## The change in volume per atom across barium-doped crystals that contain oxygen and the search for a target value

Using PET-OMat-S+D3(BJ) in UPET, we calculate the change in volume per atom of 10 barium-doped crystals that contain oxygen one by one until a value of 6.874 %, within 0.100 %, is found. For each candidate, the distance to the site's neighbours from earlier calculations is given in the table below.

```
candidate	crystal structure	defect	mean distance to neighbours (Å)
K3GaO3	C2/m	Ba-doped, cell of 28 atoms	2.75
Sr3Sc2O6	I4/mmm	Ba-doped, cell of 33 atoms	2.71
Sr2NiTeO6	I4/m	Ba-doped, cell of 30 atoms	2.77
SrMoO4	I4_1/a	Ba-doped, cell of 48 atoms	2.71
LaNbO4	I4_1/a	Ba-doped, cell of 24 atoms	2.67
KLiTaNbO6	R3	Ba-doped, cell of 40 atoms	2.84
SrBe3O4	P-62c	Ba-doped, cell of 48 atoms	2.91
Sr2ZrSnO6	I4/m	Ba-doped, cell of 30 atoms	2.81
PbTiO3	P4mm	Ba-doped, cell of 30 atoms	2.78
Y2TaNbO8	C2	Ba-doped, cell of 24 atoms	2.61
```

Earlier results for barium-doped crystals that contain oxygen show a tendency for the change in volume per atom to be smaller when the distance to the site's neighbours is larger. This is used to guide the selection. We start with Ba-doped KLiTaNbO6, which gives 3.430 %. The result lies below the target. Moving to a smaller distance to the site's neighbours, we calculate Ba-doped LaNbO4 (distance to the site's neighbours 2.67 Å) and find 3.474 %. Since the result is too low, the next candidate should have a smaller distance to the site's neighbours. We choose Ba-doped Y2TaNbO8, with 2.61 Å, and obtain 6.822 %. This crystal is therefore the one that was sought, and the search ends after three runs.